Our target is a lattice parameter c of 5.974 Å for YAlO3 (P3m1), with a tolerance of 0.020 Å. The setting we vary is the pressure, and each run uses PBEsol in VASP 6.6.1. Runs are limited to 0, 2, 4 and 6 GPa, and no other setting can be chosen.

At 0 GPa, the first calculation gives 6.204 Å.
The next run uses 2 GPa. It was chosen because the value so far is too high and because pressure usually shortens the lattice parameters. The result is 6.073 Å.
A straight line through the last two runs reaches the target at about 3.5 GPa. The nearest setting available is 4 GPa, which gives 5.970 Å.
Since this is close enough to 5.974 Å, within the tolerance, no further runs are needed. The search took three runs in total.